The share of Hf replaced by Nb at which the lattice parameter a of HfAl (P4/mmm) reaches 2.9941 Å, within 0.0020 Å, was determined by calculations with PBE in VASP 6.6.1. The settings at which runs are possible are limited to 0, 6.25, 12.5 and 25 %.

The first run, at 25 %, gave 2.9616 Å.

Since the first run already used an extreme setting and its value came out too low, the search could only continue in one direction. The next run was made at 6.25 %, which gave 2.9936 Å.

This lies within the tolerance, and the search was stopped after two runs.